Using GPAW 26.7.0 with PBEsol, a series of runs for Ni8SiGe7 (Pm) was made to locate the biaxial strain in the (001) plane that gives a mean nearest-neighbour distance of 2.320 Å to within 0.001 Å. Only the settings 0, +0.8, +1.6 and +2.4 % were accessible in the calculations.

At 0 %, the initial value is 2.318 Å.
It is known that stretching a crystal usually moves its atoms apart. With the current value too low, +1.6 % is chosen next and yields 2.328 Å.
As 0 % and +1.6 % give results on either side of the target, the search continues at +0.8 %, which lies between them. The value there is 2.323 Å.
For the neighbouring settings 0 % and +0.8 %, the results lie on either side of 2.320 Å, yet neither is close enough. The search therefore ends without a match. The nearest result, 2.318 Å, belongs to 0 %, and a linear estimate puts the target at about +0.32 %.